Let us find the strain along [010] under uniaxial stress at which SrSnO3 (Imma) reaches a mean nearest-neighbour distance of 2.1538 Å, to within 0.0005 Å. We try settings one at a time, calculating each with SIESTA at the PBEsol+D3(BJ) level. Only the settings 0, +1.2, +2.4 and +3.6 % are open to us, so we work with these.

The first run, at +1.2 %, gives 2.1507 Å. With the result too low, we use a piece of physics: stretching a crystal usually moves its atoms apart. That puts the next setting at +3.6 %, and the calculation gives 2.1575 Å. A linear estimate from the last two runs puts the target at roughly +2.3 %. The nearest setting we can use is +2.4 %, which gives 2.1540 Å. That is close enough to the target of 2.1538 Å, and we can stop.